The task: find, among 11 films that contain selenium, a crystal whose electron affinity comes within 0.1 eV of 3.1 eV. VASP computes one candidate after the other with PBE.

Earlier calculations already give the band gap of each candidate, listed below.

| candidate | crystal structure | film | band gap (eV) |
|---|---|---|---|
| Zn3TeSe2(110) | – | 12 Å, Te at the surface | 1.344 |
| Bi2Se3(100) | Pnma | 17.5 Å | 0.961 |
| Sn2Pb3SeS4(11-20) | R3m | 8.5 Å | 1.129 |
| Na3PSe4(100) | P-42_1c | 11.1 Å | 1.499 |
| Hg3TeSeS(11-20) | P3m1 | 4.5 Å | 1.203 |
| Ti3Se4(0001) | P6_3/m | 5.3 Å | 0.182 |
| KGdSeO(11-20) | R3m | 3.8 Å | 2.119 |
| Cd5Te2Se2S(11-20) | R3m | 6.7 Å | 1.448 |
| TeSe(100) | C2 | 16.5 Å | 0.617 |
| Cd4Te3Se(010) | Cm | 11.5 Å | 1.300 |
| InCuSe2(110) | I-42d | 8.3 Å | 0.612 |

The search draws on a trend in earlier results for films that contain selenium. Those with a larger band gap mostly show a smaller electron affinity.

1. First up is Ti3Se4(0001), yielding 4.3 eV.
2. Since the value lies above the target, we choose Na3PSe4(100) for its larger band gap, 1.499 eV. Its result is 3.9 eV.
3. Too high. We turn to KGdSeO(11-20), whose band gap is larger at 2.119 eV, and obtain 2.6 eV.

For a crystal that meets the target of 3.1 eV, the results and the search rule call for a band gap from 1.499 eV to 2.119 eV. That is where the search stops, because no untried candidate falls in the range. The closest value so far, 2.6 eV, belongs to KGdSeO(11-20).